## Target surface energy within a set of films that contain cadmium

Using PET-MAD-S 1.6+D3(BJ) in UPET 0.3.1, we calculate the surface energy of 10 films that contain cadmium one by one until one reaches 0.49 J/m² within 0.01 J/m². The mean nearest-neighbour distance of each candidate is known from earlier calculations:

\begin{tabular}{lrrr}
\hline
candidate & crystal structure & film & mean nearest-neighbour distance (Å) \\
\hline
Cd2HgTe2S(010) & Imm2 & 6.7 Å & 2.65 \\
ZnCd2SeS2(11-20) & P3m1 & 4.1 Å & 2.37 \\
Cd4SeS3(010) & Cm & 6.4 Å & 2.49 \\
Cd4HgTe4Se(100) & Imm2 & 9.1 Å & 2.72 \\
Cd2PCl(11-20) & P3m1 & 6.4 Å & 2.49 \\
CdHg4Te5(11-20) & R3m & 6.9 Å & 2.79 \\
ZnCd2Te3(11-20) & P3m1 & 9.2 Å & 2.69 \\
Zn4CdSe4S(100) & Imm2 & 4.0 Å & 2.35 \\
MgCd3O4(010) & Amm2 & 4.3 Å & 2.03 \\
Cd2HgTe2Se(010) & Imm2 & 4.6 Å & 2.69 \\
\hline
\end{tabular}

Earlier results show that for films that contain cadmium the mean nearest-neighbour distance and the surface energy mostly move in opposite directions: a larger mean nearest-neighbour distance, a lower surface energy. The choice follows this rule. Cd2PCl(11-20) comes first and gives 0.42 J/m². Too low. We move to a smaller mean nearest-neighbour distance and take ZnCd2SeS2(11-20) (2.37 Å), which gives 0.49 J/m². That matches the target of 0.49 J/m², so this crystal is the one sought. The search ends after two runs.